At which biaxial strain in the (0001) plane does the volume per atom of MoTeS (R3m) reach 20.82 Å³, within 0.04 Å³? We answer this with PET-MAD-S 1.6+D3(BJ) calculations in UPET. Only the settings -2.4, -1.6, -0.8 and 0 % are available for runs.

Start with −2.4 %: the result is 20.29 Å³.

The value is too low. Since stretching a crystal usually gives it more volume, the next setting to try is −1.6 %, which gives 20.55 Å³.

From the last two runs, a linear estimate puts the target at about −0.77 %. At −0.8 %, the nearest available setting, the result is 20.80 Å³.

This meets the target within the tolerance, and the search ends.

All runs described so far are collected in the following table in the order of calculation.

| strain (%) | volume per atom (Å³) |
|---|---|
| −2.4 | 20.29 |
| −1.6 | 20.55 |
| −0.8 | 20.80 |